## A target band gap among films that contain oxygen

Among 10 films that contain oxygen, one with a band gap of 3.6 eV is sought, within 0.1 eV. The band gap comes from PBE runs in Quantum ESPRESSO 7.5, one candidate after the other. Each candidate's mean nearest-neighbour distance is already known from earlier calculations, as listed below.

```
candidate        crystal structure                    film  mean nearest-neighbour distance (Å)
Co3NiPd2O6(100)               C2/m                  14.2 Å                                 1.89
ZnBeO2(110)                  I-42d                   6.1 Å                                 1.67
CdO(110)                         –  8 Å, Cd at the surface                                 2.31
HfTiO4(100)                 Pmn2_1                   3.9 Å                                 1.84
Mg2ZnO3(001)                  Immm                  18.1 Å                                 2.09
InCu3O2(0001)                 R-3m                   9.8 Å                                 1.95
Si2SeO3(0001)                    –  7 Å, Se at the surface                                 1.70
MgTiO3(0001)                     –  9 Å, Ti at the surface                                 1.86
MoO2(001)                 P4_2/mnm                   6.4 Å                                 1.87
SrCO3(001)                    Pnma                   4.3 Å                                 1.53
```

Among films that contain oxygen, a larger mean nearest-neighbour distance has mostly gone with a smaller band gap in earlier results. The choice follows this trend.

The first candidate is InCu3O2(0001), with a band gap of 0.1 eV.

Below the target. ZnBeO2(110) has a smaller mean nearest-neighbour distance, 1.67 Å, and gives 2.6 eV.

Linear estimate: a mean nearest-neighbour distance of about 1.56 Å. Nearest remaining candidate: SrCO3(001), at 1.53 Å. Result: 3.6 eV.

A match. Search finished after three runs.